# The biaxial strain in the (0001) plane at which BaNaBi (P-62m) reaches a chosen minimum direct gap

The aim of this search is to find the biaxial strain in the (0001) plane at which the minimum direct gap of BaNaBi (P-62m) reaches 0.291 eV, within 0.010 eV. The question is answered with PBEsol calculations in GPAW. It should be kept in mind that the runs are restricted to the settings 0, +0.75, +1.5 and +2.25 %.

The first calculation, at 0 %, gives 0.391 eV. The search began at one of the two extreme settings, and the value obtained there was too high. This leaves only the settings on a single side as options, and +0.75 % was run next. It gave 0.323 eV.

The change was in the right direction, though too small, and the setting is therefore taken further, to +1.5 %. The result is 0.252 eV. Between the neighbouring settings +0.75 % and +1.5 %, the result passes through the target of 0.291 eV, but neither setting itself lies within the tolerance. A straight line between their results suggests the target would be reached at about +1.09 %. The closest actual result is that of +0.75 %, namely 0.323 eV.